I look among 13 crystals that contain nitrogen for one with a density of 9.2 g/cm³, within 0.4 g/cm³. Each candidate is calculated separately with PET-OMAD-S in UPET. For each candidate I already have the mean atomic mass, shown in the table below.

```
candidate	structure	mean atomic mass (u)
ScAl3N4	Cm	22.74
HfNb2CN2	I4/mmm	67.39
B2SbN	R3m	39.35
Al4P3N	P-43m	26.86
Zn4SiGe3N8	P1	38.72
Ga4P3N	Cm	48.23
Al3InAs2N2	P-4m2	46.70
ZrTaN2	P-6	75.05
RuMo7N8	P-3m1	55.30
Hf3CN2	P2_1/m	95.92
HfTaWN3	P3m1	97.55
Al2B2SbN3	Amm2	29.92
WMo2N3	P-3m1	69.63
```

In earlier results for crystals that contain nitrogen, the mean atomic mass and the density mostly rise together: a higher mean atomic mass usually means a higher density. I let this guide the search.

1. Starting with ScAl3N4, I find 3.3 g/cm³.
2. This is too low, so I take a crystal with a higher mean atomic mass next: Ga4P3N, whose mean atomic mass is 48.23 u. It gives 4.5 g/cm³.
3. I need a higher value, so I go to a crystal with a higher mean atomic mass. For ZrTaN2, with 75.05 u, I get 10.5 g/cm³.
4. I draw a straight line through the last two points and read off a mean atomic mass of about 69.24 u. Among those left, WMo2N3 (69.63 u) is nearest, and I get 11.7 g/cm³.
5. With WMo2N3 I am further from the target than before, against the rule of thumb. Mean atomic mass is not all that matters here, and I keep searching. Since the value is too high, I move to RuMo7N8, whose mean atomic mass is lower at 55.30 u. The result is 9.4 g/cm³.

It matches the target of 9.2 g/cm³ within the tolerance, so this is the crystal I was looking for.